**Target minimum direct gap for Li2Te (antifluorite): search over pressure**

The aim is to find the pressure at which the minimum direct gap of Li2Te (antifluorite) reaches 3.27 eV, within 0.04 eV. This is determined by calculations with PBE in VASP 6.6.1. Calculations are available only at the following settings: 0, 1.5, 3 and 4.5 GPa.

At 0 GPa, the first run yields 3.16 eV. The first run used the extreme setting at one end of the available range, and its value was already too low. Only settings on one side of it could therefore raise the value, and the next run used 1.5 GPa, which gave 3.36 eV. The search ends without a match. The settings 0 GPa and 1.5 GPa are adjacent, and their results bracket the target of 3.27 eV, yet both fall outside the tolerance. The closest result, 3.36 eV, belongs to 1.5 GPa. A straight line between the two results meets the target at approximately 0.8 GPa.